**Matching a required shear modulus within a set of crystals that contain tin**

Here is a search problem. Which of these 11 crystals that contain tin has a shear modulus of 24.73 GPa to within 2.00 GPa? We answer it with CP2K 2026.2 at the LDA level, one candidate after another. Earlier calculations give the formation energy for each candidate, as listed here.

| candidate | formation energy (eV/atom) |
|---|---|
| GeSn2C (P-4m2) | 0.688 |
| GeSn2Te4 (C2/m) | -0.114 |
| Si7Sn (Pmm2) | 0.060 |
| Zr2TiSnS8 (P2/m) | -1.350 |
| Sn2TeSeS2 (P3m1) | -0.309 |
| SnPbSeS (R3m) | -0.495 |
| Ni2Sn (P6_3/mmc) | -0.089 |
| CdSnTeSe (Pm) | -0.317 |
| Ge3Sn (P-4m2) | 0.049 |
| Ge2Sn2TeSe3 (P4/mmm) | -0.209 |
| Si2SnC (I-42d) | 0.319 |

This trend holds for crystals that contain tin in earlier results: a higher formation energy mostly comes with a higher shear modulus. It helps us decide which candidate to try.

The first candidate is Sn2TeSeS2. Its shear modulus comes out as 15.87 GPa.

Since the result is too low, Si7Sn comes next. Its formation energy of 0.060 eV/atom is higher. The calculation gives 58.69 GPa.

A linear estimate from the last two results suggests a formation energy of roughly -0.233 eV/atom. We take Ge2Sn2TeSe3, whose formation energy of -0.209 eV/atom is nearest, and get 37.84 GPa.

The search ends without finding a suitable crystal. By our rule and the values computed so far, the formation energy should lie between -0.309 eV/atom and -0.209 eV/atom, yet none of the remaining candidates falls there. The closest result was for Sn2TeSeS2, which gave 15.87 GPa.